Biaxial strain in the (0001) plane as a route to a target effective hole mass in WMoSeS3 (P3m1)

At what biaxial strain in the (0001) plane does the effective hole mass of WMoSeS3 (P3m1) reach 0.87 mₑ within 0.01 mₑ? Runs with rev-vdW-DF2 in VASP settle this. Calculations are available only at -1, 0, +1 and +2 %, so the answer must be chosen from these settings.

In the first run, at 0 %, the value obtained is 0.80 mₑ. With the value below the target and no slope available from one run, a second run is made at +1 %, giving 0.74 mₑ.

From a linear estimate based on the last two runs, the target should lie near −1.2 %. The run at −1 %, the nearest available setting, gives 0.86 mₑ. This agrees with the target of 0.87 mₑ within the tolerance, so the search ends after three runs.